We search 13 crystals of space group P2/c for one whose formation energy equals -1.66 eV/atom within 0.08 eV/atom. Each candidate in turn gets a calculation with HSE06 in the unnamed plane-wave code.

For each candidate, the volume per atom is already known from earlier calculations:

```
candidate,volume per atom (Å³)
ScTaO4,11.6
NbInO4,12.0
TaGaO4,10.6
NbBiO4,13.2
MgWS4,20.4
NbGaO4,10.6
Ta2Pd5Ir5,14.8
TaInO4,12.1
TaNb2In,19.5
ZnMoO4,11.0
MnWO4,11.6
CaCuAuSn2,23.1
MgWO4,10.9
```

Among crystals of space group P2/c, a larger volume per atom mostly goes with a higher formation energy, as earlier results show. The search uses this to choose its candidates.

1. We begin with NbInO4 and obtain -2.33 eV/atom.
2. The value falls short, so the search moves to a larger volume per atom. Ta2Pd5Ir5, at 14.8 Å³, returns -0.43 eV/atom.
3. A linear estimate from the last two results points to a volume per atom near 13.0 Å³. The closest remaining candidate is NbBiO4 (13.2 Å³), which yields -2.12 eV/atom.

The search ends here without a match. The results so far, together with the rule that guides the search, place the wanted crystal at a volume per atom between 13.2 Å³ and 14.8 Å³, but none of the untried candidates falls in that range. The closest result is that of NbBiO4, at -2.12 eV/atom.